A target Debye temperature and where to find it among crystals that contain nickel

Among 10 crystals that contain nickel, one is sought whose Debye temperature is 382.04 K within 8.00 K. Calculations with PBEsol in the unnamed plane-wave code are run on one candidate after another.

Here is the mean nearest-neighbour distance of each candidate, from earlier calculations.

| candidate | structure | mean nearest-neighbour distance (Å) |
|---|---|---|
| NiCu2Pd3Sn2 | Pmmm | 2.6833 |
| ThYNi4B4C2 | Cmmm | 1.8641 |
| YNi2Si2 | I4/mmm | 2.4278 |
| Nb5VNi2 | P-4m2 | 2.5394 |
| NiAgRu2 | I4/mmm | 2.5880 |
| InNi2Au | P4/mmm | 2.6740 |
| Sr2NiCuP2 | P-6m2 | 2.5663 |
| MnCo5Ni2 | I4/mmm | 2.4531 |
| Li2NiO2 | Immm | 1.8956 |
| ScNiSb | half-Heusler | 2.6117 |

Earlier results for crystals that contain nickel show that those with a larger mean nearest-neighbour distance mostly have a lower Debye temperature. We use this to choose the next candidate.

For Nb5VNi2, the first candidate, the calculation gives 421.81 K.

The result is too high. We move to InNi2Au, whose mean nearest-neighbour distance is larger at 2.6740 Å, and get 318.96 K.

Drawing a straight line through the last two results, the target should lie near a mean nearest-neighbour distance of 2.5914 Å. The closest remaining candidate is NiAgRu2 (2.5880 Å), which gave 376.38 K.

This is the crystal we were looking for, so the search stops here.